Crystals of three elements: selection by minimum direct gap

This report covers a search among 12 crystals of three elements for a minimum direct gap of 1.50 eV within 0.04 eV. Each candidate is calculated separately with LDA in FLEUR. Relaxation of the structures had been done separately with rVV10.

The mean atomic mass is already known for all candidates and is listed as follows.

| candidate | mean atomic mass (u) |
|---|---|
| GeSb2Te4 (R-3m) | 118.1 |
| Sc2Ge2Te5 (P-3m1) | 97.0 |
| GeSnO4 (P-3m1) | 42.6 |
| GePbO2 (P4/nmm) | 78.0 |
| Pb2SO (P-4m2) | 115.6 |
| GeSnSe2 (Pmc2_1) | 87.3 |
| WMoTe4 (P-3m1) | 131.7 |
| Ge2SeS (Pmn2_1) | 64.1 |
| SrSnO2 (P4mm) | 59.6 |
| WMoTe4 (P-6m2) | 131.7 |
| ZnPbS2 (P3m1) | 84.2 |
| Mo2TeS3 (P3m1) | 69.3 |

Earlier results for crystals of three elements show that those with a higher mean atomic mass mostly have a smaller minimum direct gap. This guides the choice of candidates.

1. Starting with GeSnSe2, the calculated minimum direct gap is 0.83 eV.
2. Below target. The next candidate, SrSnO2, has a lower mean atomic mass of 59.6 u and returns 1.48 eV.

That matches the target of 1.50 eV, so this crystal is the one sought. The search is complete after two runs.